### Which of the crystals of space group P1 that contain nitrogen has the band gap we are after?

In this exercise, we search 9 crystals of space group P1 that contain nitrogen for one with a band gap of 2.3 eV, to within 0.1 eV. Each candidate is calculated separately with PBE in VASP. Before starting, here is the mean atomic mass of every candidate:

| candidate | mean atomic mass (u) |
|---|---|
| Mg4Zr2SiSnN8 | 34 |
| YGa9In2N12 | 46 |
| Zr2N2O | 45 |
| Y2Ga9InN12 | 45 |
| MgZnSiGeN4 | 31 |
| In6Sb2As2PN | 94 |
| HfTiSi2N4O2 | 37 |
| Y4Sc2AlInN8 | 44 |
| Al3GaIn2P2N4 | 42 |

Among crystals of space group P1 that contain nitrogen, earlier results show the band gap mostly falling as the mean atomic mass rises: a higher mean atomic mass usually means a smaller band gap. This guides the search.

Our first run is for MgZnSiGeN4, which gives 2.8 eV. Too high. Next is Al3GaIn2P2N4, whose mean atomic mass is higher, at 42 u. Its result is 1.4 eV. A linear estimate gives a mean atomic mass of about 35 u for the target. The nearest remaining candidate is Mg4Zr2SiSnN8 (34 u), which gives 2.3 eV. That is close enough to the target of 2.3 eV, so the search ends with this crystal after three runs.